### Finding the strain along [110] under uniaxial stress at which Na4WMoO8 (F-43m) has a given volume per atom

The task is to find the strain along [110] under uniaxial stress at which Na4WMoO8 (F-43m) has a volume per atom of 13.325 Å³. A deviation of 0.010 Å³ is allowed. Each run is a calculation with r2SCAN, done in VASP 6.6.1. Calculations are available only at -1.2, 0, +1.2 and +2.4 %.

We start at -1.2 %. The result is 13.251 Å³.

The value so far is too low. We know that stretching a crystal usually gives it more volume. So the next setting is 0 %, on the side this points to. It gives 13.322 Å³. This value is close enough to the target of 13.325 Å³. The search stops here.